**Finding the right biaxial strain in the (001) plane for a chosen volume per atom in TiTaVSi6 (P2)**

We want the biaxial strain in the (001) plane at which TiTaVSi6 (P2) has a volume per atom of 13.31 Å³, to within 0.03 Å³, and we find it with PBE calculations in SIESTA. The choice is limited to the settings that can actually be calculated, namely -3, -2, -1 and 0 %.

A first calculation at 0 % yields 13.94 Å³. With the current value too high, we can use a simple physical fact. Stretching a crystal usually gives it more volume. Following this, the search moves to −2 % and obtains 13.50 Å³. A linear estimate from the last two runs points to about −2.9 %. The nearest setting we can use is −3 %, and it gives 13.30 Å³. That is within the tolerance, so the search ends here after three runs.